**Finding the strain along [110] under uniaxial stress that gives Nb (bcc) the wanted mean nearest-neighbour distance**

This entry searches for the strain along [110] under uniaxial stress at which the mean nearest-neighbour distance of Nb (bcc) is 2.830 Å, allowing 0.003 Å. EAM calculations in LAMMPS 22 Jul 2025 supply the values. The calculations can be set up at -3, -2, -1 and 0 %, and at no other settings.

The run at 0 % comes out at 2.865 Å. The value so far is too high. Since stretching a crystal usually moves its atoms apart, the next run moves to -2 %, which gives 2.831 Å. With this result inside the tolerance, the search is complete after two runs.